The aim is to find the pressure that brings the lattice parameter b of Sc2Cu2SeS3 (C2) to 5.479 Å, within 0.002 Å. Each run is a PBEsol calculation in VASP. For reference, the available settings are 0, 0.5, 1 and 1.5 GPa, and no others.

At 0 GPa, the first calculation yields 5.515 Å. So far the result is too high, and pressure usually shortens the lattice parameters. The search therefore continues with 0.5 GPa, and the value becomes 5.502 Å.

A straight line through the last two runs reaches the target at about 1.38 GPa. The nearest available setting is 1.5 GPa, which gives 5.479 Å. With this, the target of 5.479 Å is reached within the tolerance, and no further runs are needed.

The table below lists every run described above, in the order in which they were made.

| pressure (GPa) | b (Å) |
|---|---|
| 0 | 5.515 |
| 0.5 | 5.502 |
| 1.5 | 5.479 |